Dependence of the density of Al3Ni5 (Cmmm) on the biaxial strain in the (001) plane and choice of a working point

We look for the biaxial strain in the (001) plane that brings the density of Al3Ni5 (Cmmm) to 7.106 g/cm³ within 0.010 g/cm³, calculating with PBEsol in VASP. The possible settings for a run are limited to -3, -2, -1 and 0 %, so the answer has to be found among these values.

At 0 %, the starting point, the calculation gives 6.870 g/cm³. The present result is too low, and stretching a crystal usually lowers its density. This points to -2 % as the next setting. There the value comes out at 7.021 g/cm³. A straight line through the last two runs reaches the target at about -3.1 %. The nearest available setting is -3 %, which gives 7.101 g/cm³. The result lies close enough to the target of 7.106 g/cm³, and the search stops after three runs.

Each run mentioned above appears once in the table below, in the order of execution.

\begin{tabular}{lr}
\hline
strain (\%) & density (g/cm³) \\
\hline
0 & 6.870 \\
-2 & 7.021 \\
-3 & 7.101 \\
\hline
\end{tabular}